Which pressure gives Ni3Pd (Fm-3m) a net spin moment per atom of 0.443 μB, within 0.005 μB? Runs with LDA in FLEUR MaX-R8.1 are carried out until this is settled. Before the present calculations, all structures were relaxed with PBE. Each run must use one of the following settings: 0, 2, 4 and 8 GPa.

Starting at 8 GPa, the value comes out as 0.372 μB.

An extreme setting was tried first. Its result falls short of the target, which leaves settings on one side only. Next: 4 GPa, with 0.423 μB.

According to a straight line through the last two points, the target lies at roughly 2.4 GPa. At 2 GPa, the nearest available setting, the value is 0.444 μB.

The result falls within the tolerance, and the search stops after three runs.

The table below lists all runs described above, in the order in which they were carried out.

| pressure (GPa) | net moment per atom (μB) |
|---|---|
| 8 | 0.372 |
| 4 | 0.423 |
| 2 | 0.444 |